Among 11 crystals of the CsCl type, we look for a density of 8.606 g/cm³, with a tolerance of 0.400 g/cm³. The density is calculated with PBE in CP2K 2026.2, one crystal after another. We already know the mean atomic mass of all candidates. It is listed here.

| candidate | mean atomic mass (u) |
|---|---|
| MgNi | 41.50 |
| TiRu | 74.47 |
| LiMg | 15.62 |
| HfRu | 139.78 |
| IrSi | 110.15 |
| YCu | 76.23 |
| VRu | 76.01 |
| InPb | 161.01 |
| TiGe | 60.25 |
| ZrRu | 96.15 |
| TiW | 115.85 |

For crystals of the CsCl type, earlier results suggest that the mean atomic mass and the density tend to rise together. That helps in choosing which candidate to try. The first candidate is VRu, and its density comes out as 9.244 g/cm³. Too high, so we pick a lower mean atomic mass. For TiGe, with 60.25 u, we get 6.095 g/cm³. From the last two results, a linear estimate suggests a mean atomic mass of about 72.82 u. We take TiRu, the nearest remaining crystal at 74.47 u, and get 8.453 g/cm³. So this is the crystal that matches the target of 8.606 g/cm³, and the search ends.